Search among 9 crystals that contain magnesium for an effective hole mass of 0.495 mₑ, tolerance 0.020 mₑ. Method: LDA (VWN) in FLEUR MaX-R8.1, one candidate per run. Structures were not relaxed in these runs. They had been relaxed earlier with PBEsol. The table lists the minimum direct gap for each candidate, from earlier calculations.

| candidate | structure | minimum direct gap (eV) |
|---|---|---|
| Mg3P2 | P-3m1 | 1.7 |
| MgAl2C2 | P-3m1 | 3.0 |
| CaMg2Sb2 | P-3m1 | 1.3 |
| MgBeSe2 | R-3m | 1.4 |
| MgTiO3 | R3m | 3.1 |
| Mg3PbSe2S2 | Cmmm | 2.0 |
| MgS | rock salt | 3.6 |
| MgCd2S3 | P3m1 | 1.4 |
| CaMg2Bi2 | P-3m1 | 0.5 |

Earlier results for crystals that contain magnesium show that a larger minimum direct gap mostly goes with a larger effective hole mass. This guides the choice. The first run is on MgTiO3. It gives 1.466 mₑ. The result is above target. We move to a smaller minimum direct gap and pick CaMg2Bi2 (0.5 eV). Result: 0.089 mₑ. A straight line through the last two results puts the target at a minimum direct gap of about 1.3 eV. Of those left, CaMg2Sb2 comes nearest (1.3 eV). It gives 0.202 mₑ. Below target. Next candidate: Mg3PbSe2S2, whose minimum direct gap is larger at 2.0 eV. Result: 0.491 mₑ. This is the crystal that was looked for. The search ends after four runs.